### Crystals of 5 elements: screening by mean nearest-neighbour distance

Target: a mean nearest-neighbour distance of 2.34 Å (within 0.03 Å) among 12 crystals of 5 elements. Candidates are calculated one at a time with PBEsol using VASP 6.6.1.

The candidates and their mean atomic masses, known in advance:

| candidate | mean atomic mass (u) |
|---|---|
| Al2GaIn2Sb3As2 (Pm) | 86.85 |
| Al12BiSb4AsP6 (Cm) | 53.36 |
| Ba4TiRuSn2O12 (I4/mmm) | 56.38 |
| Zr2TaNbC2N2 (Pc) | 63.54 |
| Ba4HfTi2SnO12 (Amm2) | 56.71 |
| SrCaScVO6 (I-4) | 31.96 |
| Cu2HgSnSeS3 (Cm) | 77.69 |
| Mg2ZnAl3Sb3Te3 (Cm) | 78.58 |
| MnFe4Ni8PdPt2 (Fmm2) | 77.78 |
| MgZnSiGeO6 (Cc) | 28.64 |
| BaNaZrNbO6 (F-43m) | 44.04 |
| YAl2Ga2InSb6 (Cm) | 93.97 |

In earlier results for crystals of 5 elements, those whose mean atomic mass is higher mostly have a larger mean nearest-neighbour distance. The selection follows this rule, restricted to crystals of 5 elements. First candidate: Ba4HfTi2SnO12, giving 2.13 Å. The next candidate, Cu2HgSnSeS3, has a higher mean atomic mass of 77.69 u and gives 2.35 Å. This crystal is the one sought, and the search ends after two runs.